Search among crystals that contain antimony for a specified bulk modulus

Which of 8 crystals that contain antimony has a bulk modulus of 32.7 GPa, within 0.9 GPa, was determined by calculating the bulk modulus of the candidates one by one with PET-OMAD-S in UPET 0.3.1. Values of the mean nearest-neighbour distance are available from earlier calculations for all candidates and are collected in the following table.

```
candidate    structure  mean nearest-neighbour distance (Å)
NaSbN2            R-3m                                 2.25
In2Sb2Te5Se         Cm                                 2.90
SrCaSbI           Pmmm                                 3.16
Ca4In4SbAs3        R3m                                 2.86
NaTlSb2Se4        C2/m                                 2.87
AlSb         rock salt                                 2.84
GaInSbAs          Pmm2                                 2.58
AlGaIn3Sb5          Pm                                 2.72
```

Earlier results for crystals that contain antimony show that those with a larger mean nearest-neighbour distance mostly have a lower bulk modulus. This trend was used to guide the choice of candidates.

The calculation for In2Sb2Te5Se, chosen as the first candidate, yielded 35.4 GPa. The value being above the target, the next candidate was SrCaSbI, which has a larger mean nearest-neighbour distance (3.16 Å). It gave 32.3 GPa. Agreement within the tolerance was thereby obtained, and the search among the crystals was ended after two runs.